Minimum direct gap across crystals that contain germanium

I used RPBE in VASP to find which of 14 crystals that contain germanium reaches a minimum direct gap of 1.60 eV. The tolerance was 0.10 eV, and each run covered one candidate. The crystal structures had been relaxed beforehand with PBE, a different method from the one used here.

Below is the mean atomic mass of each candidate, known before the search.

| candidate | structure | mean atomic mass (u) |
|---|---|---|
| SiGe | P3m1 | 50.36 |
| Si2Ge3Sn | Imm2 | 65.46 |
| SiGe | zinc blende | 50.36 |
| Si3Ge5 | P3m1 | 55.93 |
| Si3GeO8 | C2 | 23.74 |
| SiGeO4 | P2/c | 27.45 |
| Ge3PbTe2SeS | Pm | 98.92 |
| MoGeH2O6 | R-3 | 26.66 |
| GeTe | R3m | 100.11 |
| Li2Be2GeS | P4mm | 22.77 |
| Zn4SiGeSn2O12 | R3 | 39.58 |
| GeSnC2 | P3m1 | 53.84 |
| NaGe2N3 | Cmc2_1 | 35.05 |
| GeSn2Te3 | P-3m1 | 115.47 |

Earlier results for crystals that contain germanium show that those with a higher mean atomic mass mostly have a smaller minimum direct gap. I used that to choose among the candidates. I started with Ge3PbTe2SeS, which gives 0.51 eV. This falls short. Si2Ge3Sn has a lower mean atomic mass, 65.46 u, so I tried it next. It gives 0.35 eV. Si2Ge3Sn took the result further from the target. That shows the mean atomic mass is only a rough guide. Since the value falls short, I move to a lower mean atomic mass and choose NaGe2N3 (35.05 u). The result is 2.52 eV. The result is above the target. I moved to a crystal with a higher mean atomic mass, Si3Ge5 with 55.93 u. It comes out at 0.38 eV. A straight line through the last two points suggests a mean atomic mass of about 44.03 u. So I took Zn4SiGeSn2O12, at 39.58 u, the closest remaining match. That gives 1.54 eV. This is the one. The search among the crystals stops here.